The aim here is to find the pressure at which the mean nearest-neighbour distance of CO2 (P6_222) reaches 1.364 Å, within 0.001 Å. The calculations use LDA in CP2K 2026.2. The settings available for the runs were 0, 3, 6, 9 and 12 GPa, and no others.

Our first run is at 0 GPa, and it comes out at 1.380 Å. The value so far is too high. Since pressure usually brings the atoms closer together, the next setting should lie on the side that corrects this, so we try 3 GPa, which gives 1.376 Å. Drawing a straight line through the last two results, we expect the target at about 12.0 GPa. The nearest setting we can use is 12 GPa. It gives 1.364 Å. The result is within the tolerance, so the search is complete after three runs in total.